### Adjustment of the basal-plane product of resistivity and mean free path of Tl (hcp) by variation of pressure

At which pressure does Tl (hcp) attain a basal-plane product of resistivity and mean free path of 12.66 ×10⁻¹⁶ Ω m², within 0.10 ×10⁻¹⁶ Ω m²? The question was addressed by a series of PBE calculations in GPAW. Only the settings 0, 1.5, 3 and 4.5 GPa can be used for the runs.

An initial calculation at 3 GPa resulted in 11.85 ×10⁻¹⁶ Ω m².

Being below the target, this value calls for a second run to show which way to go. At 4.5 GPa, 11.33 ×10⁻¹⁶ Ω m² was obtained.

A straight line through the last two runs reaches the target at about 0.7 GPa. The nearest available setting, 0 GPa, gave 13.49 ×10⁻¹⁶ Ω m².

Joining the last two results by a straight line puts the target at roughly 1.7 GPa. At 1.5 GPa, the nearest available setting, the result was 12.67 ×10⁻¹⁶ Ω m².

This lies within the tolerance, and the search was completed.